Question: which of 12 crystals that contain zirconium has a bulk modulus of 185.07 GPa, within 4.00 GPa? The bulk modulus is calculated with PBEsol in VASP, one candidate at a time. The table lists the formation energy of each candidate. The values come from earlier calculations.

| candidate | formation energy (eV/atom) |
|---|---|
| ZrH2 (I4/mmm) | -0.673 |
| Zr2Si3GeN8 (R3m) | -0.939 |
| ZrPtRuSi2 (I-4m2) | -0.917 |
| Zr2TiB6 (R-3m) | -1.057 |
| Zr4TaC5 (I4/mmm) | -0.889 |
| ZrTa (Cmmm) | 0.145 |
| ZrCoGe2 (P4/nmm) | -0.630 |
| Zr2HfC3 (I4/mmm) | -0.964 |
| Sr2ZrTiO6 (P4/m) | -3.318 |
| ZrTiSi (P4/nmm) | -0.835 |
| ZrSi3C4 (Amm2) | -0.013 |
| ZrO2 (P4_2/mnm) | -3.494 |

Earlier results for crystals that contain zirconium show a trend. Those with a higher formation energy mostly have a lower bulk modulus. This guides the choice.

First candidate: ZrPtRuSi2, giving 209.14 GPa. Since the result is too high, the next candidate has a higher formation energy. This is ZrSi3C4, with -0.013 eV/atom. Its result: 187.07 GPa. The tolerance is met, so this is the crystal we wanted.